For Mg3CdI2N2 (Cmm2), we search for the strain along [010] under uniaxial stress that gives a band gap of 1.25 eV within 0.01 eV. The runs use r2SCAN in VASP 6.6.1. The crystal structures were relaxed with PBEsol beforehand. Calculations are available only at 0, +0.8, +1.6 and +2.4 %.

Run one uses 0 % and gives 1.39 eV. The search began at an end of the available settings. That result exceeds the target. The next candidate is +1.6 %, on the only side left. It yields 1.30 eV. A straight line through the last two points meets the target near +2.49 %. We take +2.4 %, the nearest setting, which gives 1.25 eV. The tolerance is met, and the search ends here.